### Choosing the pressure for GeO2 (rutile) to reach a set volume per atom

Which pressure gives GeO2 (rutile) a volume per atom of 9.767 Å³, within 0.010 Å³? To find out, we ran PBE calculations in CP2K at several settings. We were able to run the calculations at 0, 1.5, 3 and 6 GPa, and at no other settings.

Starting at 1.5 GPa, we obtain 9.808 Å³. With the value too high, the choice of the next setting follows from the fact that pressure lowers the volume per atom. Accordingly, 6 GPa is tried next, and it yields 9.595 Å³. Based on a linear estimate through the last two runs, the target should lie at about 2.4 GPa. At 3 GPa, the nearest available setting, the result is 9.734 Å³. Since the settings 1.5 GPa and 3 GPa are neighbours and their results bracket the target of 9.767 Å³ without either falling within the tolerance, no available setting satisfies the requirement. The closest is 3 GPa, which gives 9.734 Å³. A straight-line estimate puts the target at about 2.3 GPa.